We search for the pressure that gives TiCo2IrSi4 (Pm) a lattice parameter c of 5.635 Å within 0.006 Å. The lattice parameter c is calculated with PBEsol in VASP. Only the settings 0, 4, 8, 12 and 16 GPa are available for calculation.

The search starts at 12 GPa, which gives 5.594 Å. The search has so far given a value that is too low. We used the fact that pressure usually shortens the lattice parameters to choose the next setting. That setting is 8 GPa. The result is 5.623 Å. The change was in the right direction but too small. A run further on, at 4 GPa, gives 5.654 Å. The search ends without a setting that meets the tolerance. The two neighbouring settings 4 GPa and 8 GPa bracket the target of 5.635 Å. Their results both lie outside the tolerance. The closest result is 5.623 Å, obtained with 8 GPa. Interpolating linearly between them gives about 6.5 GPa.